Screening crystals of space group P3m1 for a set minimum optical phonon frequency

Among 10 crystals of space group P3m1, we search for one with a minimum optical phonon frequency of 71.85 cm⁻¹, within 3.00 cm⁻¹, calculating each candidate in turn with PET-OMat-S in UPET. Each candidate's mean nearest-neighbour distance comes from earlier calculations and appears in the table below.

| candidate | mean nearest-neighbour distance (Å) |
|---|---|
| Li3Mg5 | 3.074 |
| Ga3AlN4 | 1.941 |
| Mn3Au2PtSb3 | 2.730 |
| NiCuRh | 2.537 |
| HfMo2CN2 | 2.175 |
| Zn6Se5S | 2.451 |
| TiGe3C4 | 1.997 |
| LiAgCl2 | 2.441 |
| AlGa2In3Sb6 | 2.754 |
| Al5GaSb3As3 | 2.549 |

The search draws on a trend in earlier results for crystals of space group P3m1. Those with a larger mean nearest-neighbour distance mostly show a lower minimum optical phonon frequency.

First up is Al5GaSb3As3, yielding 35.66 cm⁻¹. That is too low, so we pick a crystal with a smaller mean nearest-neighbour distance: HfMo2CN2, with 2.175 Å. It gives 89.29 cm⁻¹. On a straight line, the target sits at a mean nearest-neighbour distance around 2.297 Å. We pick LiAgCl2, whose mean nearest-neighbour distance of 2.441 Å comes closest, and obtain 42.22 cm⁻¹. Here the trail runs out. To reach 71.85 cm⁻¹, the crystal should have a mean nearest-neighbour distance between 2.175 Å and 2.441 Å, judging by the results so far and the rule that steers the search. None of the remaining candidates lies in that range. The nearest result comes from HfMo2CN2, which reaches 89.29 cm⁻¹.